One candidate at a time, r2SCAN calculations in VASP 6.6.1 give the effective electron mass of 11 crystals of four elements, until one reaches 1.1 mₑ within 0.1 mₑ.

From earlier calculations, the candidates have the following minimum direct gaps.

| candidate | structure | minimum direct gap (eV) |
|---|---|---|
| Al3Ga2InP6 | P31m | 2.08 |
| NaLiTa2Se6 | Amm2 | 1.49 |
| Ga6SbAsP4 | C222 | 1.15 |
| BaCaZr2O6 | Cmcm | 4.02 |
| Zr2As3PS12 | Pm | 1.63 |
| Cs2Y2S3O | Pm | 2.40 |
| La2ZrPbO6 | R32 | 2.09 |
| ZnHg2PbTe4 | R3m | 0.50 |
| Mg2TaSb3O12 | Cmm2 | 2.62 |
| Mg2Sc3AlO8 | R-3m | 4.78 |
| Ag2SnPbO4 | P-6m2 | 0.73 |

For crystals of four elements, earlier results show minimum direct gaps and effective electron masses rising together in most cases, and the choice of candidates follows this. The effective electron mass of Al3Ga2InP6, the first candidate, comes out as 0.3 mₑ. This is too low, so a crystal with a larger minimum direct gap is next: BaCaZr2O6, at 4.02 eV. It gives 0.7 mₑ. Since the value falls short of the target, Mg2Sc3AlO8 follows, with a larger minimum direct gap (4.78 eV) and a result of 1.1 mₑ. The result is within tolerance, and the search ends with this crystal after three runs.